I look among 13 crystals that contain aluminium for one with a transverse speed of sound of 3.642 km/s within 0.100 km/s, calculating each candidate in turn with MACE-MPA-0 in MACE 0.3.16.

I already have the mean atomic mass for every candidate, as listed here.

| candidate | structure | mean atomic mass (u) |
|---|---|---|
| AlGa2SbAs2 | Pm | 73.0 |
| Al4InAs2P3 | Imm2 | 46.6 |
| AlInBi2 | R3m | 139.9 |
| Li3AlGa2O6 | C2/m | 23.6 |
| AlIn2P2N | P3m1 | 55.4 |
| TiNbAl3Co3 | R-3m | 49.8 |
| AlInSbN | R3m | 69.4 |
| Al3GaInN5 | R3m | 33.6 |
| Al2Ni2Cu3Pt3 | Pm | 94.7 |
| AlNi | CsCl type | 42.8 |
| CrAl2B6 | R-3m | 19.0 |
| ScAlIn2O6 | R3 | 39.8 |
| AlIn4AsP4 | Imm2 | 68.5 |

My choice was guided by earlier results for crystals that contain aluminium. In these, a higher mean atomic mass mostly comes with a lower transverse speed of sound.

The first candidate is AlInSbN, with a transverse speed of sound of 1.972 km/s.

The result is too low. I move to a lower mean atomic mass and try CrAl2B6 (19.0 u), which gives 5.309 km/s.

A linear estimate from the last two results points to a mean atomic mass near 44.2 u. The closest remaining candidate is AlNi, at 42.8 u, which gives 3.437 km/s.

A linear estimate gives a mean atomic mass of about 40.2 u. The nearest remaining candidate is ScAlIn2O6 with 39.8 u, and its result is 3.697 km/s.

The search ends with ScAlIn2O6, which gives 3.697 km/s, after four runs.